Here is the search for a Young's modulus of 133.8 GPa, within 10.0 GPa, among 14 crystals that contain boron. The Young's modulus was calculated for one candidate at a time, with PET-OMAD-S in UPET.

The table below gives the formation energy for each candidate, taken from earlier calculations.

| candidate | structure | formation energy (eV/atom) |
|---|---|---|
| ZrTa2B6 | R-3m | -0.859 |
| ScZr3B2C4 | Amm2 | -0.715 |
| NbB2 | P6/mmm | -0.784 |
| Si2BP | I-42d | -0.192 |
| AlMoB | Cmcm | -0.483 |
| B4SbAs2P | Pmm2 | 0.010 |
| InB2N3 | Cm | -0.709 |
| AlIn6BP6N2 | Imm2 | -0.114 |
| GaBSbP | P3m1 | -0.030 |
| B4Sb2AsP | R3m | 0.170 |
| B5P3N2 | Imm2 | -0.436 |
| AlB2SbAsP | Cm | 0.064 |
| GaB2Sb3 | P3m1 | 0.327 |
| InB3Sb4 | R3m | 0.383 |

Within crystals that contain boron, earlier results point to a lower Young's modulus for those with a higher formation energy in most cases, so I used that as a guide.

1. The search began with InB3Sb4, giving 53.5 GPa.
2. Since the result is below the target, I picked AlB2SbAsP, whose formation energy is lower, at 0.064 eV/atom. It came out at 143.6 GPa.

This crystal fits the target, so no further candidates needed checking.